# Candidate search for a specified effective hole mass among crystals that contain nitrogen

Calculations with revPBE in SIESTA were run on one candidate at a time to find which of 9 crystals that contain nitrogen had an effective hole mass of 0.806 mₑ, within 0.020 mₑ. The geometries had been relaxed with a different method, PBEsol, prior to these calculations.

Values of band gap for each candidate, taken from earlier calculations, were as follows.

| candidate | structure | band gap (eV) |
|---|---|---|
| Si5GeN8 | Pm | 4.1 |
| Ga4InBN6 | Cm | 1.6 |
| YSc2AlN4 | I-4m2 | 0.4 |
| La8Te3Se3N4 | Pm | 0.7 |
| Sc2In2BN5 | R3m | 0.9 |
| Al5GaN6 | P3m1 | 3.7 |
| Hf3Si3N8 | R3 | 2.8 |
| Ge3Sn3N8 | R-3m | 0.6 |
| La8Se3S3N4 | Pm | 1.1 |

Earlier results for crystals that contain nitrogen showed that those with a larger band gap mostly had a larger effective hole mass. This guided the choice of candidates. The search began with Hf3Si3N8, whose effective hole mass came out as 1.529 mₑ. The value was too high. The search moved to a smaller band gap with YSc2AlN4 (0.4 eV), which gave 0.341 mₑ. A straight line through the last two results put the target at a band gap of about 1.3 eV. Of the remaining candidates, La8Se3S3N4 came nearest, with 1.1 eV, and it gave 1.044 mₑ. A straight line through the last two results gave about 0.9 eV for the band gap at the target. The candidate left closest to this was Sc2In2BN5, at 0.9 eV, and it gave 0.677 mₑ. Outcome of the search: no match. Following the results and the rule used to choose candidates, the band gap of the wanted crystal was expected to lie between 0.9 eV and 1.1 eV. No untried candidate was in that window. The closest value, 0.677 mₑ, came from Sc2In2BN5.